We have 9 titanium vacancies. We want one with a defect formation energy of 5.26 eV, give or take 0.20 eV. Each candidate is calculated in turn, using PBE+D3(BJ) in the unnamed plane-wave code. We already know the outward shift of the neighbours of every candidate from earlier calculations. Here they are.

| candidate | crystal structure | defect | mean outward shift of neighbours (Å) |
|---|---|---|---|
| TiSnTe4 | P2/m | Ti vacancy, cell of 23 atoms | 0.039 |
| TiSnS4 | P-3m1 | Ti vacancy, cell of 23 atoms | 0.054 |
| TiNbS4 | P-6m2 | Ti vacancy, cell of 23 atoms | -0.384 |
| TiSe2 | CdI2 type | Ti vacancy, cell of 26 atoms | 0.003 |
| ZrTiS4 | P-3m1 | Ti vacancy, cell of 23 atoms | -0.018 |
| TiS3 | P2_1/m | Ti vacancy, cell of 31 atoms | 0.012 |
| TiCl3 | R-3 | Ti vacancy, cell of 31 atoms | 0.051 |
| TiSn3Se4S4 | P3m1 | Ti vacancy, cell of 47 atoms | 0.269 |
| TiPtSe4 | P-3m1 | Ti vacancy, cell of 35 atoms | -0.060 |

Among titanium vacancies, a larger outward shift of the neighbours mostly goes with a lower defect formation energy. This guides our choice. We begin with the Ti vacancy in TiCl3. Its calculated defect formation energy is 2.66 eV. Since the value is too low, a crystal with a smaller outward shift of the neighbours is chosen next. This is the Ti vacancy in TiNbS4, with -0.384 Å, and it gives 5.81 eV. Above the target, so the next candidate should have a larger outward shift of the neighbours. The Ti vacancy in TiPtSe4, at -0.060 Å, gives 5.36 eV. That is our crystal. In total we made three runs.